# Search among crystals with the wurtzite structure for a target elastic constant C11

The aim is to find, among 8 crystals with the wurtzite structure, one with an elastic constant C11 of 60.43 GPa within 2.00 GPa. Candidates are calculated one at a time with r2SCAN+rVV10 in VASP. Earlier calculations give the mean nearest-neighbour distance of each candidate, listed below.

| candidate | mean nearest-neighbour distance (Å) |
|---|---|
| InAs | 2.63 |
| InP | 2.55 |
| CdSe | 2.65 |
| CdTe | 2.82 |
| InN | 2.16 |
| HgSe | 2.67 |
| InSb | 2.82 |
| HgTe | 2.83 |

For crystals with the wurtzite structure, previous results indicate that the elastic constant C11 is mostly lower where the mean nearest-neighbour distance is larger. Candidates are chosen accordingly. The search begins with InN. Its elastic constant C11 is calculated as 223.81 GPa. As the value is above the target, CdTe is tried next, having a larger mean nearest-neighbour distance (2.82 Å). It yields 60.48 GPa. With the target at 60.43 GPa, this result is close enough, and the search concludes with this crystal.